At which pressure does the density of H2C6S2I2O (P-1) reach 3.69 g/cm³, within 0.03 g/cm³? This is answered with r2SCAN+D4 calculations in the unnamed code. Only the following settings can be run: 0, 1.5, 3 and 4.5 GPa.

Run 1 is at 3 GPa. It gives 3.54 g/cm³.
So far the result is too low. From physics we know that pressure raises the density. Following that, the next run is at 4.5 GPa, which gives 3.69 g/cm³.
That is close enough to the target 3.69 g/cm³, and the search ends after two runs.